## Finding the pressure that sets the lattice parameter c of TiMnO3 (R3c)

At which pressure does the lattice parameter c of TiMnO3 (R3c) reach 13.683 Å, within 0.010 Å? Calculations with PBEsol in GPAW answer this. Only the values 0, 2.5, 5, 7.5 and 10 GPa can be sampled in the calculations.

The starting point is 2.5 GPa. It gives 13.770 Å. The value is too high at this point. We moved to 7.5 GPa, since pressure usually shortens the lattice parameters. The new value is 13.646 Å. The last two runs, joined by a straight line, point to about 6.0 GPa. At 5 GPa, the nearest available setting, the result is 13.705 Å. The results for 5 GPa and 7.5 GPa lie on either side of the target of 13.683 Å. These settings are neighbours. Neither is within the tolerance, so no setting fits. The nearest result is 13.705 Å, from 5 GPa. Between the two, a straight line reaches the target at about 5.9 GPa.